The objective is a minimum direct gap of 1.486 eV for MgSnO2 (Imma), to within 0.020 eV, by adjusting the biaxial strain in the (001) plane. Each run is a vdW-DF-C09 calculation in SIESTA. Only the following settings can be evaluated: 0, +1, +2 and +3 %.

At +1 %, the initial run gives 1.575 eV.

Since the result exceeds the target and the direction is not yet known, a further run is made at +2 %, giving 1.495 eV.

The result is close enough to the target, and the search stops after two runs.